This section describes how I searched for the biaxial strain in the (11-20) plane at which the volume per atom of Al4GaAs5 (R3m) equals 23.21 Å³ within 0.03 Å³, with calculations at the PBEsol level in VASP 6.6.1. Only -1, -0.5, 0, +0.5 and +1 % can be used as settings.

Starting at -1 %, I obtain 22.57 Å³. The value so far is too low. Since stretching a crystal usually gives it more volume, I moved to 0 %, which gave 22.88 Å³. A straight line through the last two runs reaches the target at about +1.06 %. The nearest available setting is +1 %, which gives 23.20 Å³. The value is within the tolerance, so the search was complete after three runs.

The following table gives the complete sequence of runs described above.

```
strain (%)  volume per atom (Å³)
-1                         22.57
0                          22.88
1                          23.20
```